### A target minimum direct gap among crystals of space group R3m

Among 13 crystals of space group R3m, I looked for one with a minimum direct gap of 2.50 eV, give or take 0.10 eV. Each candidate was calculated separately with PBE0@PBE in GPAW. Before these calculations, the structures had been relaxed with PBEsol, which is another method.

Here are the candidates with their known mean atomic mass:

| candidate | mean atomic mass (u) |
|---|---|
| SiSnC2 | 42.7 |
| Rb2SI3Br3 | 91.5 |
| KNbO3 | 36.0 |
| AlBP2 | 24.9 |
| K2TeI3Cl3 | 77.0 |
| MgGa3InCdO8 | 42.0 |
| Al2SbP | 51.7 |
| B2SbAs | 54.6 |
| Si3CO8 | 18.7 |
| ZnBeSe2 | 58.1 |
| SiC3 | 16.0 |
| ZrSnPb2O6 | 72.0 |
| MgAl3GaCdO8 | 29.7 |

For crystals of space group R3m, earlier results suggest that those with a higher mean atomic mass mostly have a smaller minimum direct gap. That helps narrow down which candidate to try.

The first candidate is Si3CO8, and its minimum direct gap comes out at 7.80 eV. Since the result is above the target, I picked a crystal with a higher mean atomic mass, K2TeI3Cl3 with 77.0 u, and got 3.46 eV. A straight-line fit to the last two points suggests a mean atomic mass of about 89.9 u. That makes Rb2SI3Br3 (91.5 u) the best remaining pick, and it comes out at 2.46 eV. This crystal fits 2.50 eV, which means the search is over after three runs.